# Adjustment of biaxial strain in the (001) plane to reach the required maximum zone-centre phonon frequency without LO shift of CaO (rock salt)

The task was to find the biaxial strain in the (001) plane at which the maximum zone-centre phonon frequency without LO shift of CaO (rock salt) reached 272 cm⁻¹, within 2 cm⁻¹. This was determined with PBE calculations in the unnamed code. Runs were possible only at 0, +1, +2 and +3 %.

Run one was done at 0 % and gave 256 cm⁻¹.

The initial setting was at one end of the range, and the result was too low. All remaining candidates lay on one side of it. The next run used +2 % and gave 285 cm⁻¹.

A straight-line estimate through the last two results gave roughly +1.1 %. Rounded to the nearest available setting, +1 %, this yielded 271 cm⁻¹.

The result met the target of 272 cm⁻¹ within the tolerance, so no further runs were made.

A complete log of the runs, in order of execution, follows.

```
strain (%)  max. phonon at Γ, no LO shift (cm⁻¹)
0                                            256
2                                            285
1                                            271
```